At which share of Ga replaced by Al does the lattice parameter b of GaInSe2 (single layer) come to 20.1074 Å, within 0.0070 Å? Calculations with PBEsol, carried out in GPAW 26.7.0, are used to answer this. Only the settings 0, 33.3, 66.7 and 100 % are available for the runs.

The initial calculation at 0 % yields 20.1218 Å. The first run, at the extreme setting, gave a value that was too high, which leaves only one direction open. The run at 66.7 % comes next and yields 20.0596 Å. Since the results at 0 % and 66.7 % enclose the target, 33.3 % is chosen next, between the two. The result is 20.0883 Å. The target of 20.1074 Å lies between the results for 0 % and 33.3 %, which are neighbouring settings, but neither result is within the tolerance. The closer of the two is 0 %, with 20.1218 Å. A straight line between the two results reaches the target at about 14 %.